## Selecting from crystals that contain gallium a crystal with a chosen volume per atom

Among 13 crystals that contain gallium, we look for one whose volume per atom is 10.1 Å³, to within 0.7 Å³. Each candidate is calculated in turn with r2SCAN, using the unnamed plane-wave code.

What we know in advance is the mean atomic mass of each candidate, shown in the table below.

\begin{tabular}{lrr}
\hline
candidate & structure & mean atomic mass (u) \\
\hline
Al2GaB2As5 & Imm2 & 52.0 \\
GaIn3As4 & Cm & 89.2 \\
Ga3AsN4 & P3m1 & 42.5 \\
YGa6 & Pm-3m & 72.5 \\
Al3Ga3Sb2As4 & Cm & 69.4 \\
Al3Ga2BN6 & P3m1 & 26.3 \\
Ga3As2P & Cmc2\_1 & 65.0 \\
Al2GaInP4 & P3m1 & 45.3 \\
AlGa2P3 & I-4m2 & 43.2 \\
LiGa2CuTe4 & I-42m & 90.0 \\
TiAl2GaSb4 & P-4m2 & 82.3 \\
AlGa2InO6 & R3 & 37.7 \\
AlGa3Sb3As & Amm2 & 84.5 \\
\hline
\end{tabular}

Among crystals that contain gallium, a higher mean atomic mass has mostly gone together with a larger volume per atom in earlier results, and the search makes use of this.

We begin with TiAl2GaSb4 and obtain 30.0 Å³. Too high. Following the rule of thumb, we choose Al3Ga2BN6, whose mean atomic mass of 26.3 u is lower, and find 10.0 Å³. This crystal satisfies the search, which ends here after two runs.